Objective: identify which of 13 crystals of space group F-43m has a formation energy of -0.64 eV/atom, within 0.10 eV/atom. The formation energy is calculated for one candidate at a time with r2SCAN in VASP.

The candidates and their mean nearest-neighbour distance, as obtained in earlier calculations:

| candidate | mean nearest-neighbour distance (Å) |
|---|---|
| Li6PIO5 | 1.871 |
| CsKScAgCl6 | 2.748 |
| CdAg2Pb | 3.043 |
| SrMgZrVO6 | 2.093 |
| Li6PBrO5 | 1.854 |
| BaSrZrSnO6 | 2.233 |
| Si7PbC8 | 1.906 |
| Li2AgSn | 2.833 |
| LaScTiSnO6 | 2.126 |
| CsRbIn2Cl6 | 2.845 |
| ZrMnIrGe | 2.683 |
| Li6PClO5 | 1.847 |
| GaFe2Pt | 2.581 |

In earlier results for crystals of space group F-43m, crystals with a larger mean nearest-neighbour distance mostly also had a higher formation energy, and this is used to direct the search. Run 1, Si7PbC8: -0.03 eV/atom. Above target. Selecting a smaller mean nearest-neighbour distance: Li6PClO5, mean nearest-neighbour distance 1.847 Å, result -2.42 eV/atom. The value is too low. Li6PIO5, with its larger mean nearest-neighbour distance of 1.871 Å, is calculated next and yields -2.32 eV/atom. Search terminated without result. From the results so far and the search rule, the sought crystal should have a mean nearest-neighbour distance between 1.871 Å and 1.906 Å. None of the untried candidates falls in this interval. Closest value obtained: -0.03 eV/atom, for Si7PbC8.